Question: at which pressure does the lattice parameter a of MgAgAuSn (F-43m) reach 6.65 Å, within 0.01 Å? Answered with PBEsol calculations in GPAW. The available settings are 0, 1.5, 3 and 4.5 GPa, and no runs can be made at other values.

Starting at 0 GPa, the result is 6.72 Å. The last result is too high, and pressure usually shortens the lattice parameters. The next run therefore uses 3 GPa and gives 6.65 Å. That lies close enough to the target of 6.65 Å, and the search stops here after two runs.